Which biaxial strain in the (0001) plane gives Sb2TeSe2 (R-3m) a maximum zone-centre phonon frequency without LO shift of 197.4 cm⁻¹, within 0.7 cm⁻¹? To find out, we calculate the maximum zone-centre phonon frequency without LO shift with PBE+D3(BJ) in VASP 6.6.1 at several settings. The choice is restricted to -1, 0, +1 and +2 %, since these are the only settings at which a run can be made.

At +2 %, the starting point, the result is 184.0 cm⁻¹.

Starting at an end of the range gave a value that was too low. That leaves a single direction to search in, and the next choice is +1 %. It yields 188.2 cm⁻¹.

A straight line through the last two runs reaches the target at about −1.2 %. The nearest setting available is −1 %, which gives 197.0 cm⁻¹.

This meets the tolerance, and no further runs are needed.